**Reaching a target minimum direct gap for MgGeN2 (R-3m) by adjusting the strain along [0001] under uniaxial stress**

The target is a minimum direct gap of 2.777 eV for MgGeN2 (R-3m). A deviation of up to 0.009 eV is acceptable. We change the strain along [0001] under uniaxial stress and calculate with PBE in FLEUR MaX-R8.1. Keep in mind that only a few settings are available. They are -1.6, -0.8, 0, +0.8 and +1.6 %.

Our starting point is 0 %. There the calculation gives 2.684 eV. The result is below the target. We do not yet know the direction to move. We try -1.6 % and get 2.772 eV. The result is close enough to the target of 2.777 eV. We can stop the search now.